### Band gap of crystals that contain gallium: search for a target value

The aim was to find which of 13 crystals that contain gallium had a band gap of 1.55 eV, within 0.06 eV. The band gap was calculated for one candidate at a time with RPBE+D3 in GPAW. The crystal structures had been relaxed with PBEsol beforehand.

For all candidates the mean atomic mass was known in advance:

| candidate | structure | mean atomic mass (u) |
|---|---|---|
| Al5Ga2InAs6P2 | Pm | 56.3 |
| GaIn3Sb3As | Cm | 106.8 |
| GaInSb2 | P3m1 | 107.0 |
| GaP | wurtzite | 50.3 |
| Al2Ga2SbAsP2 | C2 | 56.5 |
| Al2GaInSb4 | Amm2 | 90.7 |
| Ga2In2SbAs3 | Cm | 89.5 |
| Al2Ga2SbAsP2 | P-4 | 56.5 |
| AlGa3BiAs3 | Pm | 83.7 |
| GaInSbN | P3m1 | 80.1 |
| Al3Ga2In3As6P2 | Pm | 67.3 |
| AlGa2P3 | I-4m2 | 43.2 |
| GaIn2P3 | Imm2 | 65.4 |

For crystals that contain gallium, a higher mean atomic mass had mostly gone with a smaller band gap in earlier results, and this was used to decide which candidate to try.

GaIn3Sb3As came first and gave a band gap of 0.00 eV.

The result was too low. Next came Al2Ga2SbAsP2 (P-4), with a lower mean atomic mass of 56.5 u, which gave 1.11 eV.

This was too low, so a crystal with a lower mean atomic mass came next: AlGa2P3, whose mean atomic mass was 43.2 u. It gave 1.72 eV.

A linear estimate from the last two results pointed to a mean atomic mass of about 46.9 u. The nearest remaining candidate was GaP (50.3 u), which gave 1.55 eV.

This one fell within the tolerance and was taken as the result of the search for 1.55 eV.